The question was which of 12 crystals with the rock-salt structure comes to an electronic permittivity of 5.57, within 0.20. I calculated the electronic permittivity one candidate at a time with PBEsol in VASP.

The following table gives the band gap of all the candidates, as found in earlier calculations.

```
candidate,band gap (eV)
CsI,3.89
CaTe,1.35
SrTe,1.55
KH,3.25
BeO,8.23
KCl,5.09
AgCl,0.72
GaN,0.53
CaSe,1.88
LiCl,6.37
MgS,2.74
CsH,2.05
```

For crystals with the rock-salt structure, earlier results show the band gap and electronic permittivity mostly move in opposite directions: where the band gap is larger, the electronic permittivity is mostly lower. That guided the choice.

I started with KH, whose electronic permittivity came out at 2.85. That is too low, so next I took a crystal with a smaller band gap: AgCl, whose band gap is 0.72 eV. It gave 5.47. That makes this crystal the one being looked for, and the search stops here.